The aim here is to find the biaxial strain in the (010) plane at which VWSi2 (Pmm2) has a density of 8.715 g/cm³, within 0.010 g/cm³. The density was calculated with PET-OMAD-S in UPET 0.3.1. Runs could be performed only at 0, +1.2, +2.4 and +3.6 %.

We started at 0 %, which gives 8.784 g/cm³. At this point the value is too high. It is known that stretching a crystal usually lowers its density. Following this, we chose +1.2 %, which gives 8.711 g/cm³.

This is within the tolerance of the target, and the search ends here. Interpolation between the runs suggests that the value equals 8.715 g/cm³ at about +1.13 %.